## Matching a target minimum direct gap among crystals of 5 elements

Among 9 crystals of 5 elements, a crystal with a minimum direct gap of 8.092 eV, within 0.300 eV, was sought. Candidates were calculated one after another with HSE06@PBE in GPAW. The crystal structures had been relaxed beforehand with PBEsol.

For all candidates, the mean atomic mass had been known in advance:

| candidate | mean atomic mass (u) |
|---|---|
| ZnBeGeSnP4 (I-4) | 48.70 |
| CaH2CClO3 (C2/m) | 17.19 |
| Ge2Pb4TeSe4S (Amm2) | 120.80 |
| BaSrZrHfO6 (R-3m) | 59.07 |
| Ca2MgBi2H4O10 (P-1) | 36.13 |
| LiBe2BO3F2 (R32) | 13.53 |
| Ge3Sn3Te3SeS2 (Cm) | 91.66 |
| Al2GaIn3As3P3 (Cm) | 65.49 |
| CsBe2BO3F2 (R32) | 27.53 |

Earlier results for crystals of 5 elements had shown that those with a higher mean atomic mass mostly had a smaller minimum direct gap. This guided the choice of candidates.

The search started with Ge3Sn3Te3SeS2, for which the result was 0.276 eV. The result fell short of the target, and LiBe2BO3F2, whose mean atomic mass was 13.53 u, was chosen for its lower mean atomic mass. It gave 8.075 eV. LiBe2BO3F2 met the target with 8.075 eV, after two runs.